At which biaxial strain in the (111) plane does InP (zinc blende) reach a band gap of 0.348 eV, within 0.010 eV? We answer that by running PBEsol calculations in Quantum ESPRESSO. The runs are limited to -0.75, 0, +0.75 and +1.5 %, with nothing in between.

The first run, at 0 %, gives 0.558 eV. We're over the target. To see which way things go, we try -0.75 %, and that gives 0.583 eV. The last change went the wrong way. On the other side, at +0.75 %, we get 0.450 eV. The linear estimate from the last two runs puts the target at about +1.90 %. At +1.5 %, the nearest option, we get 0.349 eV. So we're within the tolerance, and that ends the search.